The electron affinity of BN (single layer) was to be brought to 1.339 eV, within 0.010 eV, by choice of the biaxial strain in its plane. The runs used PBEsol in GPAW 26.7.0. No runs were possible between or beyond the listed settings, which were 0, +0.8, +1.6 and +2.4 %.

A first run at 0 % gave 1.251 eV. After the first run at an extreme setting gave a value that was too low, the search was limited to settings on one side. The result for +1.6 % was 1.432 eV. From the last two runs, a linear estimate pointed to about +0.78 %. At +0.8 %, the nearest setting available, the result was 1.343 eV. That met the target of 1.339 eV within the tolerance, so the search stopped.

All runs described above are listed below in the order in which they were made.

```
strain (%)  electron affinity (eV)
0                            1.251
1.6                          1.432
0.8                          1.343
```